I wanted the strain along [100] under uniaxial stress at which La2Mn2Se2O3 (I4/mmm) has a minimum direct gap of 1.492 eV, to within 0.005 eV. To find it, I ran r2SCAN in the unnamed code. I have -3, -2, -1 and 0 % to choose from when setting up runs, and nothing in between.

I began with 0 % and got 1.587 eV. Since the starting setting was already an extreme one and the result was too high, I could only move in one direction. The next run, with −2 %, gives 1.525 eV. The linear estimate from the last two points is about −3.1 %. I ran the closest available setting, −3 %, and got 1.494 eV. This lies within the tolerance, which ends the search after three runs.